Elastic constant C13 across crystals of four elements: locating a wanted value

We look for a crystal among 15 crystals of four elements with an elastic constant C13 of 125.46 GPa, to within 7.00 GPa. Each candidate is calculated separately, using PET-MAD-S 1.6 in UPET 0.3.1. The table below lists the volume per atom of every candidate, as known from earlier calculations.

```
candidate,volume per atom (Å³)
Zr2Hf2AsC3 (R-3m),14.45
Zn3TeSeS (P3m1),23.50
CaMoGeO6 (P312),12.29
Zr3Hf4C3N4 (I4mm),12.22
BaSrMg4Sb4 (P-3m1),31.37
GaInBiAs (R3m),30.16
La2Pd3IrSi4 (P4mm),18.17
Ti3Mo3C2N4 (P3m1),10.13
Hf3Mo3C2N4 (P3m1),11.24
Ti2VSiC2 (P6_3mc),11.47
Hf2NbC2N (I4mm),11.78
Cs2TiAg2Te4 (P4_2/mcm),35.84
YZrHCl (R3m),19.46
ZnHgSeS (P3m1),24.31
YSc2InN4 (I4/mmm),12.58
```

To choose the next candidate, the workflow relies on earlier results for crystals of four elements: in these, a larger volume per atom mostly comes with a lower elastic constant C13.

1. We start with Zn3TeSeS, which gives 33.17 GPa.
2. The result is below the target. We move to a crystal with a smaller volume per atom, Hf3Mo3C2N4 at 11.24 Å³, and obtain 193.08 GPa.
3. Drawing a straight line through the last two results, we expect the target near a volume per atom of 16.42 Å³. The closest remaining candidate is La2Pd3IrSi4 at 18.17 Å³, which gives 98.75 GPa.
4. From a straight line through the last two points, the target should lie near a volume per atom of 16.21 Å³. Among the remaining candidates, Zr2Hf2AsC3 (14.45 Å³) is closest, and it yields 114.53 GPa.
5. A straight line through the last two results puts the target at a volume per atom of about 11.87 Å³. Of the candidates left, Hf2NbC2N comes nearest (11.78 Å³), and it gives 77.16 GPa.
6. Here the rule of thumb fails: the result for Hf2NbC2N lies further from the target. The volume per atom is only part of the picture, and the search continues. Since the value is too low, we pick Ti2VSiC2, whose volume per atom is smaller at 11.47 Å³. The calculation gives 123.13 GPa.

Since this matches 125.46 GPa within the tolerance, the search ends with this crystal.